# Picking out a crystal of wanted band gap from crystals that contain magnesium

Among 11 crystals that contain magnesium, we look for a band gap of 4.9 eV within 0.2 eV. Candidates are run one after another with TPSS in VASP 6.6.1. The structures had been relaxed beforehand with PBEsol.

Below, every candidate appears with its known mean atomic mass.

```
candidate	structure	mean atomic mass (u)
Mg3Cd2Te2Se3	R3m	79.0
Na4MgCdCl8	P2/m	36.6
Mg2CdCu3P4	P-42m	47.6
Mg2Cu3O5	I-4m2	31.9
MgHgGeSnO6	R3	51.2
MgPd3	Cu3Au type	85.9
Mg2SiSnN4	I-4	31.4
Mg2SiO4	P-3m1	20.1
MgHfAl4N6	Cm	32.9
MgCdTe2	P4/mmm	98.0
MgTiO3	R-3	24.0
```

Among crystals that contain magnesium, a higher mean atomic mass has mostly gone with a smaller band gap in earlier results, and the search uses this as a guide.

1. Starting from MgCdTe2, the calculated band gap is 0.0 eV.
2. Since the result falls short, the next pick has a lower mean atomic mass: Mg2SiSnN4 at 31.4 u, yielding 2.1 eV.
3. Too low. Moving to a lower mean atomic mass, we try Mg2SiO4 (20.1 u) and get 4.9 eV.

The search is therefore over: this crystal meets 4.9 eV.